The target is a density of 5.984 g/cm³ for BaTiO3 (cubic perovskite), within 0.020 g/cm³. I varied the biaxial strain in the (001) plane and calculated each setting with WC in SIESTA. I can only run it at -2, -1, 0, +1 and +2 %.

At +1 %, the first result is 6.054 g/cm³. Right now the value is too high. Since stretching a crystal usually lowers its density, I moved to +2 %. The value there is 5.972 g/cm³. That is within the tolerance, so the search stops here.